The workflow calculates the band gap of 8 crystals of space group P6_322, one at a time. It stops when a result lies within 0.200 eV of 3.351 eV. The calculations use PBEsol in Quantum ESPRESSO 7.5.

The following table lists the mean nearest-neighbour distance of each candidate. These values come from earlier calculations.

```
candidate  mean nearest-neighbour distance (Å)
CO2                                       1.38
SnO2                                      1.93
Nb3C2N                                    2.21
Zr3C                                      2.28
SiO2                                      1.61
GeO2                                      1.74
Al5W                                      2.74
LiTaO3                                    2.00
```

For crystals of space group P6_322, earlier results show a trend. Where the mean nearest-neighbour distance is larger, the band gap is mostly smaller. The choice of candidates follows this trend.

SnO2 is calculated first. It gives 2.061 eV. The result lies below the target. The search moves to a smaller mean nearest-neighbour distance. The next candidate is GeO2, with 1.74 Å. It yields 3.292 eV. This crystal is the one that was looked for. The search ends here.